Calculations with PBEsol, run in VASP, were used to find the biaxial strain in the (0001) plane that brings the in-plane stress of CaYMg4 (P-6m2) to -1.40 GPa, allowing a deviation of 0.10 GPa. Calculations for this entry are available only at -1.6, -0.8, +0.8 and +1.6 %.

Starting at +0.8 %, the calculation gives 0.61 GPa. Given that more stretching needs more tensile stress, a result that is too high calls for a move toward -1.6 %. The run there gives -1.37 GPa. This result lies within the tolerance, and the search ends.